Value of strain along [0001] under uniaxial stress giving a required mean nearest-neighbour distance for Si7SnC8 (R3m)

The mean nearest-neighbour distance of Si7SnC8 (R3m) is to reach 1.8743 Å, within 0.0008 Å, by choice of the strain along [0001] under uniaxial stress. Runs use PET-OMAD-S+D3(BJ) in UPET. No settings other than -1.5, -1, -0.5 and 0 % are available for runs.

At 0 % the result is 1.8847 Å. So far the result is too high, and because stretching a crystal usually moves its atoms apart, the search moves to -1 %: 1.8744 Å. This meets the target within the tolerance. The search ends after two runs.